This section concerns the biaxial strain in its plane needed for the minimum direct gap of WS2 (single layer) to reach 1.92 eV, within a tolerance of 0.01 eV. I ran r2SCAN calculations in VASP 6.6.1 at successive settings. Calculations can be carried out only at the following settings: -1, -0.5, 0, +0.5 and +1 %.

I started the search at +1 %, which gave 1.79 eV. My first run, at an end of the range of settings, fell short of the target. With every remaining setting on one side of it, I continued with +0.5 % and obtained 1.85 eV. From a linear estimate through the last two points, the target should lie at roughly -0.08 %. I chose 0 % as the nearest available setting, which gave 1.92 eV. This is close enough to 1.92 eV to fall within the tolerance, so no further runs were needed.